The aim is to find, among 13 films with (100) faces, one with an ionisation energy of 6.5 eV, to within 0.1 eV. Candidates are calculated one after another with PBEsol, using the unnamed code. Earlier calculations give the following values of band gap for the candidates.

| candidate | crystal structure | film | band gap (eV) |
|---|---|---|---|
| Ga2In3As5(100) | Imm2 | 8.4 Å | 1.00 |
| ZrO2(100) | P4_2/nmc | 10.8 Å | 3.46 |
| InTlS2(100) | I4/mcm | 11.6 Å | 0.95 |
| Sr2TaGaO6(100) | I4/m | 5.5 Å | 3.44 |
| Zn2GaNO2(100) | Cmc2_1 | 9.6 Å | 1.47 |
| In2CuAgS4(100) | I-4 | 11.2 Å | 0.99 |
| BaCaCu2O3(100) | – | 13 Å, Ca at the surface | 1.47 |
| ThHfSi2O8(100) | I-4m2 | 6.9 Å | 4.06 |
| Cd3SeS2(100) | Imm2 | 4.2 Å | 2.02 |
| Al2CuAsSe2(100) | I-4m2 | 3.9 Å | 0.90 |
| Zn4TeSe2S(100) | I-42m | 8.5 Å | 0.51 |
| GaInSb2(100) | Pmn2_1 | 8.9 Å | 0.63 |
| ThSO(100) | P4/nmm | 3.9 Å | 3.25 |

In previous results for films with (100) faces, the ionisation energy is mostly higher when the band gap is larger. That trend guides which candidate to try.

Candidate 1 is InTlS2(100). The calculation gives 5.8 eV. That is below the target, so the next candidate has a larger band gap: Cd3SeS2(100), at 2.02 eV. It gives 5.9 eV. The result is too low. We move to a crystal with a larger band gap, ThSO(100) (3.25 eV), which gives 6.5 eV. The result is within the tolerance. This is the crystal we were searching for.